Among 12 crystals that contain yttrium, we look for one whose transverse speed of sound comes to 3.028 km/s, with a tolerance of 0.100 km/s. We compute the transverse speed of sound candidate by candidate, using PET-OMAD-S in UPET. Earlier calculations give the mean nearest-neighbour distance of each candidate, as listed below.

| candidate | structure | mean nearest-neighbour distance (Å) |
|---|---|---|
| Y4PS3 | Pm-3m | 2.75 |
| Y2Al2GaN5 | R3m | 1.98 |
| YMg2AsC | P4mm | 2.36 |
| YAg2PS4 | C2/m | 2.56 |
| Y2ScAlN4 | Cmmm | 2.22 |
| LaYRu4Si4 | Cmmm | 2.53 |
| YSc2AlN4 | Cmme | 2.20 |
| YSc2AlN4 | P4/mmm | 2.09 |
| YInAg2 | Heusler | 2.98 |
| YZn5 | P6/mmm | 2.63 |
| NaYSe2 | R-3m | 2.89 |
| YInN2 | R-3m | 2.37 |

For crystals that contain yttrium, earlier results link a larger mean nearest-neighbour distance to a lower transverse speed of sound in most cases, and this guides the choice. Our first calculation treats YMg2AsC and gives a transverse speed of sound of 3.570 km/s. Because the result is too high, we move to a larger mean nearest-neighbour distance and choose LaYRu4Si4 (2.53 Å). Its result is 3.075 km/s. This matches 3.028 km/s within the tolerance, so the search ends here after two runs.